This search asks which share of Sb replaced by As gives AlIn4Sb5 (I-4) a mean nearest-neighbour distance of 2.663 Å, within 0.010 Å. The calculations are done with PBE in VASP 6.6.1. Runs can be done at 0, 20, 60, 80 and 100 %, but not at any setting in between or beyond.

At 60 %, the first result is 2.631 Å. The value is below the target, but one run alone cannot tell us which way to move. A second run at 20 % gives 2.697 Å. None of the available settings works. The target of 2.663 Å falls between the results for the neighbours 20 % and 60 %, and both miss by more than the tolerance. Of the two, 60 % comes closest with 2.631 Å. A straight line between the results suggests about 41 %.